For NbAs (I4_1md), the strain along [100] under uniaxial stress is sought at which the volume per atom comes to 17.08 Å³, with a tolerance of 0.01 Å³. The runs are PBEsol calculations performed in GPAW 26.7.0. The set of settings at which runs are possible is limited to -1.5, 0, +1.5 and +3 %.

The search begins at 0 %, where the value is 17.13 Å³.
The current value is too high. It is known that stretching a crystal usually gives it more volume. The search therefore moves to -1.5 %, which yields 17.07 Å³.
Since this is within the tolerance, the search terminates here, having required two runs.
Interpolation between the runs places the setting for exactly 17.08 Å³ at about -1.25 %.